# Screening crystals of three elements for a given formation energy

This section identifies which of 13 crystals of three elements reaches a formation energy of -1.4083 eV/atom to within 0.0800 eV/atom. Each candidate is calculated in turn with HSE06 in VASP. The following table lists the mean nearest-neighbour distance of the candidates, taken from earlier calculations.

| candidate | structure | mean nearest-neighbour distance (Å) |
|---|---|---|
| NbCu3S4 | I-42m | 2.30 |
| Mg5HgO6 | P-6m2 | 2.06 |
| MgPb2S3 | Immm | 2.74 |
| CsZnSb | P-6m2 | 3.11 |
| Ge2Bi2O7 | Fd-3m | 2.00 |
| MgCdTe2 | R3m | 2.81 |
| MgSnAs2 | I-42d | 2.61 |
| ScCuS2 | I-42d | 2.38 |
| Ta2ZnO6 | P4_2/mnm | 1.99 |
| BaLi2O2 | I4_1/amd | 1.97 |
| Al2SbAs | P-3m1 | 2.70 |
| SrSnO3 | Imma | 2.14 |
| LaAuO2 | Pnnm | 2.11 |

For crystals of three elements, earlier results indicate that the formation energy is mostly higher where the mean nearest-neighbour distance is larger. This trend guides the search. The calculation begins with MgPb2S3 and yields -0.8221 eV/atom. Being above the target, the result calls for a smaller mean nearest-neighbour distance. The next candidate, ScCuS2 at 2.38 Å, gives -1.3358 eV/atom. With a result matching -1.4083 eV/atom, this crystal is the one sought, identified after two runs.